Which of 16 crystals that contain titanium has a formation energy of -1.34 eV/atom, to within 0.10 eV/atom, is determined by calculating one candidate after another with PBEsol in VASP. For each candidate, the mean nearest-neighbour distance has been obtained in earlier calculations. These values are collected in the table below.

| candidate | mean nearest-neighbour distance (Å) |
|---|---|
| Mg2TiO4 (P-3m1) | 1.886 |
| Ti2WMoSi8 (C222) | 2.504 |
| TiTaNbSi6 (P2) | 2.555 |
| TiW2 (CdI2 type) | 2.708 |
| HfTiPb2O6 (Pmm2) | 2.042 |
| Sr2TiRuO6 (P4/mmm) | 2.098 |
| Ti3CrW2N6 (P-6) | 1.992 |
| Ti4Si3Ge (Pmmm) | 2.601 |
| TiCuMo (half-Heusler) | 2.561 |
| ZrHfTi2O8 (C2/m) | 1.984 |
| Hf2TiC2N (I4mm) | 2.209 |
| TiW4 (R-3m) | 2.707 |
| Zr2HfTiN2 (Amm2) | 2.165 |
| TiC (P6_3mc) | 2.023 |
| TiCo2RuSi8 (P4/mmm) | 2.337 |
| TiMo (Cmme) | 2.649 |

Earlier results for crystals that contain titanium show that those with a larger mean nearest-neighbour distance mostly have a higher formation energy. This was used to guide the choice of candidates.

For TiTaNbSi6, the first candidate, the formation energy is calculated to be -0.65 eV/atom. Since the value is too high, the search moves to a smaller mean nearest-neighbour distance. For TiCo2RuSi8, with 2.337 Å, -0.44 eV/atom is obtained. For TiCo2RuSi8, the deviation from the target increased rather than decreased, indicating that the mean nearest-neighbour distance does not fully account for the result. The search proceeds nonetheless. A crystal with a smaller mean nearest-neighbour distance is required because the result lies above the target. Sr2TiRuO6, with a mean nearest-neighbour distance of 2.098 Å, is calculated next and gives -2.62 eV/atom. A linear estimate from the two most recent results points to a mean nearest-neighbour distance of about 2.238 Å. The nearest remaining candidate is Hf2TiC2N, with 2.209 Å, for which -1.33 eV/atom is obtained. This crystal is thus the one sought, and no further candidates were calculated. In total, four runs were made.